A screen of crystals that contain germanium by effective electron mass

Which of 12 crystals that contain germanium has an effective electron mass of 0.12 mₑ, within 0.02 mₑ? The effective electron mass was calculated for one candidate at a time with PBE in CP2K. The crystal structures used here had previously been relaxed with r2SCAN.

Values of the band gap from earlier calculations are available for all candidates and are shown in the table.

| candidate | structure | band gap (eV) |
|---|---|---|
| Si2GeSnO8 | P3 | 3.592 |
| Zn2SiGeN4 | P2_1 | 2.841 |
| ZrGeO4 | P-4m2 | 1.073 |
| Ti2ZnGeO6 | R3 | 1.484 |
| GeSn5N8 | Pm | 0.455 |
| Mg2HfGeO6 | R3 | 4.083 |
| Zn4SiGeO8 | I-4 | 2.390 |
| GeO2 | Pccn | 3.301 |
| MgGeSnO5 | Amm2 | 2.033 |
| Y2SiGeO7 | Cm | 4.573 |
| HfSiGe2Sn4O16 | Fmmm | 1.281 |
| Ge2SnN4 | P2_1/m | 1.336 |

The selection is guided by earlier results for crystals that contain germanium: in these, a larger band gap mostly goes with a larger effective electron mass.

1. The search begins with Mg2HfGeO6, which gives 0.45 mₑ.
2. The next candidate is GeO2, selected for its smaller band gap of 3.301 eV, since the previous value was too high. Its result is 0.40 mₑ.
3. As the result exceeds the target, the search moves to a smaller band gap. The next candidate, Zn4SiGeO8 (2.390 eV), yields 0.30 mₑ.
4. The last two results define a straight line. It reaches the target at a band gap of about 0.750 eV. Among those left, GeSn5N8 is closest, at 0.455 eV, and gives 0.12 mₑ.

This is the crystal that was looked for, and the search concludes after four runs.